At which biaxial strain in the (110) plane does the density of GaInTe2 (I4/mcm) come to 6.025 g/cm³, within 0.020 g/cm³? Calculations with HISS in the unnamed code answer this. Runs can only be set up at the following settings: -2, -1, 0, +1 and +2 %.

Starting at -2 %, the result is 6.119 g/cm³. So far the result is too high, and it is known that stretching a crystal usually lowers its density. The search therefore continues with 0 % and obtains 5.960 g/cm³. Drawing a straight line through the last two results gives an estimate of about -0.8 %. We run at -1 %, the nearest available setting, and get 6.038 g/cm³. The target of 6.025 g/cm³ is now met within the tolerance, and the search is complete.